Runs with PBE in CP2K were carried out on TaMoN2 (P-3m1) to find the biaxial strain in the (10-10) plane that gives a mean nearest-neighbour distance of 2.2126 Å, within 0.0020 Å. For this question, results can be obtained at -1.6, -0.8, 0, +0.8 and +1.6 % only.

A first run was made at 0 %, giving 2.2062 Å.

The result so far is too low. Given that stretching a crystal usually moves its atoms apart, the appropriate next setting is +0.8 %, and the value obtained with it is 2.2126 Å. As the target is reached within the tolerance, the search is stopped. Two runs were made in all.